# Finding the biaxial strain in the (100) plane that gives Lu2Si2O7 (C2/m) a chosen mean nearest-neighbour distance

What biaxial strain in the (100) plane gives Lu2Si2O7 (C2/m) a mean nearest-neighbour distance of 1.7297 Å, within 0.0010 Å? PBEsol+D3(BJ) calculations in SIESTA 5.4.2 provide the answer. Calculations are available only at -3, -1.5, 0, +1.5 and +3 %.

The first result, at +1.5 %, is 1.7417 Å. The value so far is too high. Since stretching a crystal usually moves its atoms apart, the next setting is 0 %, which gives 1.7355 Å. By a straight line through the last two points the target lies at about -1.4 %. The run at -1.5 %, nearest to it, gives 1.7302 Å. That lies close enough to the target of 1.7297 Å, and the search stops here.

The complete set of runs, in chronological order, is given in the table.

\begin{tabular}{lr}
\hline
strain (\%) & mean nearest-neighbour distance (Å) \\
\hline
1.5 & 1.7417 \\
0 & 1.7355 \\
-1.5 & 1.7302 \\
\hline
\end{tabular}